I wanted to find, among 13 films with (110) faces, one with an electron affinity of 5.307 eV give or take 0.200 eV. Each candidate was calculated in turn with PBE in GPAW. The crystal structures come from a prior PBEsol relaxation.

I collected the band gap of the candidates from earlier calculations in this table:

```
candidate      crystal structure                     film  band gap (eV)
LiF(110)               rock salt                    4.3 Å            5.7
HfTiO4(110)               Pmc2_1                   10.7 Å            3.1
BeTe(110)            zinc blende                    6.0 Å            1.1
Ga2InAs3(110)             Cmc2_1                   12.0 Å            1.0
MgSiN2(110)                    –  10 Å, Mg at the surface            2.7
C(110)                   diamond          5.0 Å, H-capped            2.3
PtSnS4(110)                 Imma                    5.1 Å            0.3
In2Se3(110)                 Imm2                    3.9 Å            1.8
Cs2HfCl6(110)              Fm-3m                   10.9 Å            4.1
HfSnS4(110)                 Imma                    7.7 Å            0.9
InAs(110)            zinc blende                    6.5 Å            0.4
BAs(110)             zinc blende                   10.1 Å            0.4
Si2N2O(110)                    –    9 Å, N at the surface            3.7
```

Among films with (110) faces, a larger band gap has mostly gone with a smaller electron affinity in earlier results. I relied on that when picking candidates.

1. The first candidate is InAs(110), and its electron affinity comes out as 4.480 eV.
2. That is too low. The next candidate has a smaller band gap. It is PtSnS4(110), at 0.3 eV, and it gives 5.216 eV.

This crystal is the one I was searching for.